The task is to find the thickness of a film with (010) faces at which ZrHf3CN (Amm2) has a density of states near the Fermi level of 0.89 states/eV per atom, within 0.02 states/eV per atom, using r2SCAN in VASP 6.6.1. These calculations use structures previously relaxed with PBEsol. Calculations are available only at 3.8, 7.5, 11.3 and 15.1 Å.

At 11.3 Å, the first run gives 0.65 states/eV per atom. The value is too low. With one run the direction is unknown, so a second is made at 15.1 Å, giving 0.55 states/eV per atom. Since the last step went the wrong way, 3.8 Å, on the other side, comes next and gives 0.90 states/eV per atom. That lies close enough to the target of 0.89 states/eV per atom, and the search stops here.